Which of 13 crystals that contain tellurium has a minimum direct gap of 2.7 eV, within 0.1 eV? To find out, the minimum direct gap is calculated with HSE06@PBE in GPAW 26.7.0, one candidate at a time. The crystal structures used here had previously been brought to equilibrium with LDA.

Each candidate comes with a known mean atomic mass, collected in the table below.

| candidate | mean atomic mass (u) |
|---|---|
| GeSnTe2 (Cm) | 111.63 |
| Mg4Te3Se (P3m1) | 69.87 |
| Rb2Zn3TeN2 (P6/mmm) | 65.34 |
| Ag2SiTeO6 (R3) | 46.74 |
| GaInTe3 (Cm) | 113.47 |
| Cs2TeCl6 (Fm-3m) | 67.35 |
| CdHg5Te6 (C2) | 156.75 |
| Cd4Te3Se (P-43m) | 113.93 |
| Rb2TeCl6 (Fm-3m) | 56.80 |
| Rb2Te (P6_3/mmc) | 99.51 |
| Ge3TeSeS (P3m1) | 76.09 |
| Na2TeH2O (Pm) | 31.93 |
| Cd3Te2Se (P3m1) | 111.90 |

Among crystals that contain tellurium, the mean atomic mass and the minimum direct gap tend to move in opposite directions in earlier results, so a higher mean atomic mass points to a smaller minimum direct gap. This helps decide where to look.

1. For Cd4Te3Se, the first crystal tried, the result is 1.4 eV.
2. Since the value is below the target, the search moves to a crystal with a lower mean atomic mass, namely Ge3TeSeS (76.09 u), which gives 0.4 eV.
3. Contrary to the rule of thumb, Ge3TeSeS lands further from the target, a reminder that the mean atomic mass does not tell the whole story. The search continues from here. Being too low, the result points towards a lower mean atomic mass, so Na2TeH2O is tried next. Its mean atomic mass is 31.93 u, and it yields 2.7 eV.

That falls inside the tolerance, so this is the crystal the search set out to find.